Which of 12 crystals that contain silicon has a minimum direct gap of 3.6 eV, within 0.1 eV? We calculate the minimum direct gap one candidate at a time with LDA in CP2K 2026.2. For each candidate, the table gives the formation energy known from earlier calculations.

| candidate | formation energy (eV/atom) |
|---|---|
| Si5GeP8 (Cc) | 0.0131 |
| Si4Ge5Sn (I-4) | 0.0351 |
| Si2GeO6 (C222) | -2.5971 |
| SiGe7 (P-43m) | 0.0053 |
| TiSiC2 (P-4m2) | -0.0136 |
| Si3Ge3N8 (R3) | -0.9091 |
| SiGe15 (P3m1) | 0.0112 |
| Zn2SiGeN4 (Pc) | -0.8629 |
| SiSn (zinc blende) | 0.1394 |
| CdSiN2 (Pna2_1) | -0.8905 |
| SiGe5N8 (Pm) | -0.6353 |
| Si14GeSn (P-4m2) | 0.0402 |

Earlier results on crystals that contain silicon guide the search. In that group, crystals whose formation energy is higher mostly have a smaller minimum direct gap.

SiGe15 comes first. Its minimum direct gap is 0.2 eV. We need a lower formation energy and take Si3Ge3N8, with -0.9091 eV/atom. It returns 3.6 eV. The result satisfies the target 3.6 eV, so the search ends here. It takes two runs.